## Finding the biaxial strain in the (010) plane at which HfTi5N6 (C2/m) has a desired density

This study addressed the biaxial strain in the (010) plane required for a density of 7.232 g/cm³ in HfTi5N6 (C2/m), within 0.010 g/cm³. The density was calculated with LDA using VASP. Only the settings -0.8, 0, +0.8 and +1.6 % were available for the calculations.

The starting point was 0 %, with a result of 7.319 g/cm³. Because stretching a crystal usually lowers its density and the last result was too high, the search proceeded to +1.6 %. This run gave 7.158 g/cm³. Drawing a straight line through the last two points gave an estimate of about +0.86 %. The nearest available setting was +0.8 %, which gave 7.238 g/cm³. This value fell within the tolerance, so the search was concluded after three runs.